### Setting the volume per atom of Mg3BN3 (P4/mmm) through the biaxial strain in the (001) plane

Here is the question. At which biaxial strain in the (001) plane does the volume per atom of Mg3BN3 (P4/mmm) reach 11.071 Å³, within 0.030 Å³? We answer it with MACE-MPA-0 calculations in MACE. The catch is that runs exist for -2, -1, 0, +1 and +2 % and for nothing in between.

Start with 0 %. The value comes out at 10.899 Å³. The value came out too low. What we know is that stretching a crystal usually gives it more volume. So +2 % is the sensible next step. It gives 11.228 Å³.

The last two runs define a straight line. That line reaches the target around +1.0 %. So we go to +1 %, which gives 11.064 Å³. That result falls inside the tolerance. The search ends here, with three runs in total.